Calculations with LDA, run in CP2K, are used to find the biaxial strain in the (0001) plane that brings the mean nearest-neighbour distance of GaN (wurtzite) to 1.950 Å, allowing 0.001 Å either way. The calculations can only be run at a fixed set of settings, however: 0, +1, +2 and +3 %.

At 0 %, the starting point, the result is 1.937 Å.

At this point the value is too low. It is well established that stretching a crystal usually moves its atoms apart, so +2 % is the sensible next step. It gives 1.950 Å. The result is within the tolerance, so the search finishes after two runs.